To settle which biaxial strain in the (001) plane yields a strain normal to the plane of −1.9 % for Zr2HfTiN4 (Pmm2), within 0.2 %, a series of PBEsol calculations was run in VASP. Because runs can only be performed at -3, -1.5, +1.5 and +3 %, the question comes down to choosing among these settings.

At −1.5 %, the opening run comes out at 1.1 %. It is known that a crystal that is stretched in a plane usually gets thinner across it. Since the value found so far is too high, the search shifts accordingly to +1.5 %, where the result is −1.0 %.

A straight line through the last two runs reaches the target at about +2.8 %. The nearest available setting is +3 %, which gives −1.9 %. The run at +3 % gives −1.9 %, close enough to −1.9 %. The search is complete.